This entry searches for the strain along [1-100] under uniaxial stress at which V3B3N8 (P-6) has a volume per atom of 9.533 Å³, within 0.006 Å³. All runs use PBEsol in VASP. Runs are available only at -4.5, -3, -1.5 and 0 %.

First run: 0 %, giving 9.572 Å³.
The value is too high, and stretching a crystal usually gives it more volume. So −1.5 % comes next. It gives 9.535 Å³.
This is within the tolerance. The search ends.